Which of these 10 crystals of space group Imm2 has an effective electron mass of 0.174 mₑ, within 0.030 mₑ? We'll check them one by one, using PBE in VASP.

Here is what earlier calculations give for the minimum direct gap of each candidate.

```
candidate   minimum direct gap (eV)
HfTi2SnO8                     1.788
Zn2Hg2SnS5                    1.239
HfPtSe2S2                     0.521
Na2La2SeO3                    2.402
BaCaHf2O6                     4.106
Si4SnC5                       1.023
Ga2InN3                       0.566
BaAl2SnO6                     0.984
Zn2CdHg2S5                    0.553
Pb3SeS2                       0.479
```

Here is a useful trend. Among crystals of space group Imm2, when the minimum direct gap is larger, the effective electron mass is mostly larger too. Earlier results show this. We follow it.

1. First candidate: HfPtSe2S2. Result: 0.405 mₑ.
2. The value is too high, so we move to a smaller minimum direct gap. We take Pb3SeS2 (0.479 eV) and get 0.155 mₑ.

Target met. Pb3SeS2 gives 0.155 mₑ, after two runs in total.